Which of 13 crystals of four elements had an effective hole mass of 1.776 mₑ, within 0.060 mₑ? To find out, we calculated the effective hole mass of one candidate at a time, using PBEsol in GPAW.

We began by looking up the minimum direct gap of each candidate, which earlier calculations had already provided. These values are collected here.

<table>
<tr><th>candidate</th><th>minimum direct gap (eV)</th></tr>
<tr><td>Sc2AlInSe6 (R3)</td><td>0.84</td></tr>
<tr><td>MgZnTl2H6 (Fm-3m)</td><td>0.73</td></tr>
<tr><td>Sc4Cu4Se7S (Imm2)</td><td>1.37</td></tr>
<tr><td>MgZnCd2Se4 (P3m1)</td><td>0.84</td></tr>
<tr><td>Al2GaIn2Sb5 (Cm)</td><td>0.41</td></tr>
<tr><td>HfTiSn2O8 (P-1)</td><td>2.06</td></tr>
<tr><td>CaTiPb2O6 (P4mm)</td><td>1.86</td></tr>
<tr><td>HfSi2SnO8 (Pmmm)</td><td>1.94</td></tr>
<tr><td>KLiCdTe2 (I-4m2)</td><td>1.35</td></tr>
<tr><td>Ca2HfSnO6 (Fm-3m)</td><td>3.67</td></tr>
<tr><td>NaPCO (R3m)</td><td>3.21</td></tr>
<tr><td>CaHgC2O6 (R-3)</td><td>3.01</td></tr>
<tr><td>Ba3Pb3P4S16 (C2/m)</td><td>1.70</td></tr>
</table>

Among crystals of four elements, a larger minimum direct gap had mostly gone together with a larger effective hole mass in earlier results. This pattern helped us decide which candidate to try. Our first calculation was for Sc2AlInSe6, which gave 0.735 mₑ. We were below the target. Following the rule of thumb, we tried CaHgC2O6, whose minimum direct gap of 3.01 eV is larger. The result was 1.811 mₑ. This was the crystal we had been looking for, so the search stopped here.